Cu3N (ReO3 type): finding the strain along [001] under uniaxial stress that gives the wanted volume per atom

For Cu3N (ReO3 type), which strain along [001] under uniaxial stress gives a volume per atom of 13.36 Å³? A result within 0.02 Å³ counts. We find out with PBEsol in GPAW 26.7.0. Pick from -3.6, -2.4, -1.2 and 0 %. Those are the only settings we can run.

We start at 0 %. The result is 13.56 Å³.

The last value was too high. Since stretching a crystal usually gives it more volume, the right move is toward −2.4 %. The result there is 13.36 Å³.

Good, that is within the tolerance. No more runs are needed.